We ask which of 9 crystals that contain aluminium has a Debye temperature of 250 K, within 30 K, and calculate the Debye temperature one candidate at a time with PBEsol in VASP 6.6.1.

Each candidate already has a calculated volume per atom, shown in the table.

| candidate | structure | volume per atom (Å³) |
|---|---|---|
| Sc2AlInN4 | P4/mmm | 11.011 |
| Li4Al4Si3Ge | P-43m | 17.225 |
| MgAl | P4/mmm | 18.890 |
| AlH3 | R-3c | 7.976 |
| Y3Sc2AlN6 | P2/m | 12.323 |
| AlB2AsP2 | I-4m2 | 14.984 |
| AlCo2Pt | Pmmm | 12.246 |
| K2LaAlTe4 | C2/m | 33.920 |
| AlGaB2N4 | Cm | 8.262 |

Among crystals that contain aluminium, a larger volume per atom mostly goes with a lower Debye temperature, according to earlier results. The search uses this to pick the next candidate.

For Li4Al4Si3Ge, the first candidate, we obtain a Debye temperature of 603 K. Since the value lies above the target, we choose a larger volume per atom and calculate K2LaAlTe4 (33.920 Å³), which gives 189 K. Since the value lies below the target, we choose a smaller volume per atom and calculate MgAl (18.890 Å³), which gives 477 K. After three runs, the search ends without a match. The results so far and the search rule place the volume per atom of the wanted crystal between 18.890 Å³ and 33.920 Å³, yet none of the untried candidates falls in that range. The closest result belongs to K2LaAlTe4, at 189 K.